## Finding the share of Ga replaced by Al that gives GaAs (wurtzite) a chosen density

The aim here is a density of 4.245 g/cm³ for GaAs (wurtzite), to within 0.080 g/cm³, by adjusting the share of Ga replaced by Al. Each trial is a calculation with PET-OMAD-S in UPET. It helps to keep in mind that the calculations cover just 0, 16.7, 66.7, 83.3 and 100 %, and nothing beyond these settings.

At 16.7 %, the starting point, the result is 5.017 g/cm³. The value is above the target, but from one run we cannot yet tell which way the setting should change. A second run at 83.3 % gives 3.957 g/cm³. Drawing a straight line through the two most recent results points to about 65 %. We take the closest setting, 66.7 %, and get 4.219 g/cm³. That result lies within the tolerance, and the search ends here, after three runs.